### Finding the biaxial strain in the (0001) plane that gives Ta2Nb3N5 (P-6m2) a chosen mean nearest-neighbour distance

This search uses r2SCAN in the unnamed plane-wave code to find the biaxial strain in the (0001) plane at which Ta2Nb3N5 (P-6m2) reaches a mean nearest-neighbour distance of 2.217 Å within 0.001 Å. Keep in mind that the search is limited to the settings -2.25, -1.5, -0.75 and 0 %, because runs can only be carried out at these.

Our first calculation is at 0 %. The result is 2.225 Å.

The result so far is too high. Since stretching a crystal usually moves its atoms apart, the next setting should lie on the side that corrects this, so we ran -0.75 %, which gave 2.217 Å.

That is close enough to the target of 2.217 Å, and no further runs were needed. In total the search took two runs.